Dependence of the minimum direct gap of AlGa2N3 (Imm2) on biaxial strain in the (001) plane

A target minimum direct gap of 4.406 eV, with a tolerance of 0.007 eV, is set for AlGa2N3 (Imm2). The required biaxial strain in the (001) plane is located by calculations with PBE0@PBE in GPAW. Before these calculations, the structures were relaxed with PBEsol. Runs are possible only at the following settings: 0, +0.5, +1 and +1.5 %.

The first run, at 0 %, gives 4.424 eV. +0.5 % was chosen next and gave 4.402 eV. It was selected because the first run, made at an extreme setting, gave a value that was too high, which leaves only the settings on one side. With this, 4.406 eV is reached within the tolerance, and no further setting is tried.